## Finding the strain along [100] under uniaxial stress that gives Zn4Si2GeSnN8 (P1) a target density

For Zn4Si2GeSnN8 (P1), we look for the strain along [100] under uniaxial stress giving a density of 5.68 g/cm³, accepting results within 0.01 g/cm³. The calculations use SevenNet-l3i5+D3(BJ) in SevenNet 0.13.0. Only the settings -3, -2, -1 and 0 % are available for runs in this workflow.

A first calculation at 0 % returns 5.65 g/cm³.

Because stretching a crystal usually lowers its density and the current value is too low, the workflow selects -1 % as the next setting. It returns 5.68 g/cm³.

With this value inside the tolerance, the workflow finishes.